One candidate at a time, the longitudinal speed of sound of 10 crystals of space group Cm is calculated with MACE-MPA-0+D3(BJ) in MACE until one lies within 0.100 km/s of 3.164 km/s.

From earlier calculations, the mean nearest-neighbour distances of the candidates are as follows.

| candidate | mean nearest-neighbour distance (Å) |
|---|---|
| HfGe5N4O6 | 1.93 |
| CaMg2ZnCd2Se6 | 2.57 |
| Mg2SiGeO6 | 1.82 |
| MgBeCd2Te4 | 2.62 |
| ZnCdHgTe3 | 2.71 |
| LuAl2InO6 | 1.85 |
| Al3Ga3SbAs5 | 2.46 |
| GePbN2O | 1.90 |
| Al3In3Sb2As2P2 | 2.49 |
| ScAlGaInO6 | 1.91 |

Among crystals of space group Cm, a larger mean nearest-neighbour distance has mostly gone with a lower longitudinal speed of sound in earlier results. The choice of candidates follows this trend.

For Al3Ga3SbAs5, the first candidate, the longitudinal speed of sound comes out as 5.064 km/s. With the result too high, ZnCdHgTe3 is chosen for its larger mean nearest-neighbour distance of 2.71 Å. It yields 3.137 km/s. Thus the crystal being looked for is found after two runs.